I wanted to find which of 10 crystals of space group C2 that contain antimony has a formation energy of -0.18 eV/atom, within 0.04 eV/atom, calculating the formation energy for one candidate at a time with PBE in GPAW 26.7.0.

The volume per atom of each candidate is known from earlier calculations and is listed below.

\begin{tabular}{lr}
\hline
candidate & volume per atom (Å³) \\
\hline
Ga5Sb2As3 & 26.26 \\
MnZnSb2O7 & 14.87 \\
Al3Ga2InSb6 & 30.90 \\
Al5Sb2As2P & 25.35 \\
Al5Sb2P3 & 24.13 \\
BiSbS3 & 28.87 \\
BiSbTe3 & 35.66 \\
Al5Sb2As3 & 25.99 \\
Al5Sb2AsP2 & 24.73 \\
Sb2AsPO10 & 13.44 \\
\hline
\end{tabular}

I guide the choice by a trend seen in earlier results for crystals of space group C2 that contain antimony: those with a larger volume per atom mostly have a higher formation energy.

Starting candidate: Al5Sb2As3, result -0.35 eV/atom. The result is below the target. Next came BiSbS3, with a larger volume per atom of 28.87 Å³, which gave -0.24 eV/atom. A straight line through the last two results puts the target at a volume per atom of about 30.44 Å³. Of the remaining candidates, Al3Ga2InSb6 comes nearest (30.90 Å³), and it gave -0.16 eV/atom. This crystal is the one I was looking for.